We have 11 crystals that contain gallium and want one whose mean nearest-neighbour distance is 2.642 Å, give or take 0.030 Å. The mean nearest-neighbour distance is calculated with SIESTA at the LDA level, one crystal at a time. The mean atomic mass is already known for all the candidates. It is listed below.

| candidate | mean atomic mass (u) |
|---|---|
| GaIn2As3 (Imm2) | 87.35 |
| ScAlGa2Se6 (R3) | 68.52 |
| GaAgO2 (R-3m) | 52.40 |
| AlGaIn3P5 (R3m) | 59.60 |
| ScNbGa2 (Pmmm) | 69.33 |
| GaInO2 (P4mm) | 54.14 |
| AlGaIn4As3P3 (Cm) | 72.81 |
| AlGaIn4Sb6 (Cm) | 107.21 |
| AlGaTl2Te2Se2 (R3m) | 114.83 |
| LiGa2Au (Heusler) | 85.84 |
| GaIn3Te2Se2 (Cm) | 103.42 |

Among crystals that contain gallium, a higher mean atomic mass has mostly gone with a larger mean nearest-neighbour distance in earlier results, and this helps us decide what to try next.

First, GaAgO2: the calculation gives 2.004 Å. That falls short of the target, so we choose a candidate with a higher mean atomic mass, namely GaIn3Te2Se2 at 103.42 u. The calculation gives 2.635 Å. This is within the tolerance, so this crystal is the one we were looking for.